On the strain along [111] under uniaxial stress required for a given volume per atom in AlFe3 (Fm-3m)

Using UPET and PET-OMat-S, a series of runs was performed on AlFe3 (Fm-3m) to locate the strain along [111] under uniaxial stress at which its volume per atom equals 11.54 Å³ within 0.02 Å³. Calculations are available only at -3.6, -2.4, -1.2 and 0 %.

Starting at 0 %, the calculation returns 11.75 Å³. The result up to this point is too high. Given that stretching a crystal usually gives it more volume, the setting -1.2 % is taken next, and it gives 11.64 Å³. A straight line through the last two runs reaches the target at about -2.3 %. The nearest available setting, -2.4 %, gives 11.53 Å³. This result is close enough to the target, within the stated tolerance, and the search ends at this point.